Candidates for a target maximum zone-centre phonon frequency without LO shift among crystals of two elements

Candidates: 8 crystals of two elements. The maximum zone-centre phonon frequency without LO shift of each is calculated in turn with PBEsol in CP2K until one reaches 134 cm⁻¹ within 9 cm⁻¹.

The mean atomic mass of each candidate is already known and is listed below.

| candidate | structure | mean atomic mass (u) |
|---|---|---|
| Ge3Sn | P3m1 | 84 |
| NbW | CsCl type | 138 |
| PdSn2 | fluorite | 115 |
| In3Sn | I4/mmm | 116 |
| RhSn | NiAs type | 111 |
| Nb2Se5 | C2/m | 83 |
| HgTe | wurtzite | 164 |
| Si5Sn | P3m1 | 43 |

For crystals of two elements, earlier results show that those with a higher mean atomic mass mostly have a lower maximum zone-centre phonon frequency without LO shift. The next candidate is chosen on this basis.

Starting with NbW, the calculated maximum zone-centre phonon frequency without LO shift is 237 cm⁻¹.

Since the value exceeds the target, HgTe is chosen next for its higher mean atomic mass of 164 u. Result: 135 cm⁻¹.

This is the crystal sought, and the search ends.